### Formation energy across crystals that contain lutetium: a targeted search

With LDA in VASP, 10 crystals that contain lutetium are calculated one at a time until a formation energy within 0.1000 eV/atom of −3.4505 eV/atom is found.

For each candidate, the mean nearest-neighbour distance is already available from previous calculations, as follows.

```
candidate     structure  mean nearest-neighbour distance (Å)
La3LuN4           Pm-3m                                2.551
CsLuCuO3           Imm2                                2.077
LuPtBi     half-Heusler                                2.828
Li2LuCl5           I4/m                                2.349
LuGaO3              R3c                                1.974
LuSe          rock salt                                2.750
LuYN2            P4/mmm                                2.372
LaLu3B            Pm-3m                                2.674
Lu2AlGaO6          C2/m                                1.954
Sr2LuNbO6        P4/mmm                                2.141
```

For crystals that contain lutetium, previous results show that the formation energy is mostly higher where the mean nearest-neighbour distance is larger. The next candidate is chosen with this in mind.

The search starts with LuYN2, which gives −2.1783 eV/atom. Above target. Next: Lu2AlGaO6, smaller mean nearest-neighbour distance (1.954 Å). Result: −3.4022 eV/atom. This is the crystal that was sought, and the search ends.